At which share of Se replaced by S does the bulk modulus of CdSe (wurtzite) reach 52.5 GPa, within 0.4 GPa? Calculations with PET-OMAD-S in UPET 0.3.1 answer this. The available settings are 0, 16.7, 50, 83.3 and 100 %. No others can be used.

A first run at 0 % gives 51.3 GPa. The search started from an extreme setting. That run gave a value that was too low. All remaining settings therefore lie on one side. The next choice was 16.7 %, which gave 52.6 GPa. This matches the target within the tolerance, so the search ends after two runs.